Using UPET with PET-MAD-S 1.6, candidates from 11 crystals of space group Cm are calculated one by one until the Young's modulus matches 56.7 GPa within 10.0 GPa. The table below lists the volume per atom of every candidate, taken from earlier calculations.

```
candidate   volume per atom (Å³)
Al2Ga3InN6                11.695
Ta2NbV2C5                 10.357
Cu4GeSnTe6                27.803
Al3B5As8                  17.363
ScGa2In3N6                13.915
ZrHf                      23.054
Al4As3P                   22.307
Sc4AsN3                   17.129
W4MoN5                    10.114
Pb6Te3Se2S                31.812
ZrTaNb4N6                 11.150
```

To pick the next candidate, we use a trend seen in earlier results for crystals of space group Cm: a larger volume per atom mostly comes with a lower Young's modulus.

As a first candidate, Sc4AsN3 gives 69.5 GPa.

The result is too high, so the search moves to a larger volume per atom. For Al3B5As8, with 17.363 Å³, the value is 142.0 GPa.

Contrary to the rule of thumb, the result for Al3B5As8 lies further from the target, which shows that volume per atom is not all that matters. We carry on. Since the result is too high, we pick a crystal with a larger volume per atom, namely Al4As3P (22.307 Å³), and get 104.4 GPa.

Next, a linear estimate from the last two results gives a volume per atom of about 28.579 Å³, so Cu4GeSnTe6 (27.803 Å³) is calculated. It gives 55.1 GPa.

This crystal matches the target of 56.7 GPa within the tolerance, so it is the one we were looking for.